### Finding the strain along [11-20] under uniaxial stress that gives SnSe2 (CdI2 type) a target volume per atom

The task is to find the strain along [11-20] under uniaxial stress at which SnSe2 (CdI2 type) has a volume per atom of 25.717 Å³, to within 0.004 Å³. The volume per atom is calculated with PBE+D3(BJ) in VASP. Runs are possible at 0, +0.5, +1 and +1.5 % and at no other setting.

We start at 0 %. The result is 25.600 Å³. The value so far is too low. Since stretching a crystal usually gives it more volume, the next setting to try is +0.5 %, which gives 25.641 Å³.

A straight line through the last two runs reaches the target at about +1.43 %. The nearest available setting is +1.5 %, which gives 25.715 Å³. This is within the tolerance of the target, so the search ends here.

Here are all the runs in the sequence in which they were done.

| strain (%) | volume per atom (Å³) |
|---|---|
| 0 | 25.600 |
| 0.5 | 25.641 |
| 1.5 | 25.715 |